**Thickness of a film with (110) faces and the minimum direct gap of AlP (zinc blende)**

We look for the thickness of a film with (110) faces that brings the minimum direct gap of AlP (zinc blende) to 1.307 eV (tolerance 0.040 eV), calculating with PBE in Quantum ESPRESSO 7.5. The calculations can be run at 5.8, 9.7, 13.6 and 17.5 Å and at no other settings.

A first run at 17.5 Å yields 1.562 eV.

9.7 Å is tried next and gives 1.316 eV. It was the only direction left, because the first run used an extreme setting and its value was too high. This matches the target of 1.307 eV within tolerance. The search stops after two runs.